**A crystal with a given minimum direct gap among crystals that contain niobium**

We search 8 crystals that contain niobium for a minimum direct gap of 4.36 eV, within 0.03 eV. Each candidate is calculated in turn with TASK in GPAW 26.7.0. Relaxation of the structures was done earlier with r2SCAN, not with the method used here. The table below gives the known mean atomic mass for each candidate.

\begin{tabular}{lr}
\hline
candidate & mean atomic mass (u) \\
\hline
LaNbSi2O8 (I-4m2) & 34.7 \\
LiNbO3 (cubic perovskite) & 29.6 \\
ScNbSi2O8 (I-4m2) & 26.8 \\
NaNbO3 (cubic perovskite) & 32.8 \\
AgNbO3 (cubic perovskite) & 49.8 \\
YNbSi2O8 (I-4m2) & 30.5 \\
NbAlSi2O8 (I-4m2) & 25.3 \\
AgNbO3 (R-3) & 49.8 \\
\hline
\end{tabular}

Earlier data on crystals that contain niobium show a trend. A higher mean atomic mass mostly comes with a smaller minimum direct gap. The search begins with AgNbO3 (R-3). The calculated minimum direct gap is 3.30 eV. The value is below the target, so we pick a lower mean atomic mass. NaNbO3 has 32.8 u and gives 3.25 eV. Contrary to the rule of thumb, the result for NaNbO3 moved away from the target. The mean atomic mass is not the only factor here. We go on. To bring the value up, a crystal with a lower mean atomic mass is chosen. This is ScNbSi2O8 (26.8 u), which gives 3.90 eV. The result falls short of the target. We move to NbAlSi2O8, with a lower mean atomic mass of 25.3 u, and get 4.36 eV. This crystal is the one that was looked for.